**The density of states near the Fermi level of crystals that contain molybdenum and a search for a set value**

Among 11 crystals that contain molybdenum, we look for one with a density of states near the Fermi level of 0.25 states/eV per atom, to within 0.02 states/eV per atom. Candidates are calculated one after another with r2SCAN in Quantum ESPRESSO 7.5. The crystal structures had been relaxed with PBEsol before these calculations.

Each candidate comes with its mean atomic mass, which is already known:

| candidate | mean atomic mass (u) |
|---|---|
| TiMoH (Cm) | 48.27 |
| MoSi2 (I4/mmm) | 50.71 |
| TiMoC (P31m) | 51.94 |
| CoMo3 (Pm-3n) | 86.70 |
| MoN (NiAs type) | 54.98 |
| Co2MoB4 (Immm) | 36.72 |
| RuMoN2 (P6_3/mmc) | 56.26 |
| W2Mo5 (C2/m) | 121.06 |
| ZrHfMoN3 (Imm2) | 67.95 |
| NbMoBr2N2 (P-6m2) | 62.78 |
| TiMo2Si6 (C222) | 45.36 |

Guide for the search: in earlier results for crystals that contain molybdenum, a higher mean atomic mass mostly came with a higher density of states near the Fermi level.

The calculation for RuMoN2, the first candidate, gives 0.71 states/eV per atom.

Above the target: the next choice is Co2MoB4, with a lower mean atomic mass of 36.72 u, giving 0.25 states/eV per atom.

This crystal is the one sought, and the search ends.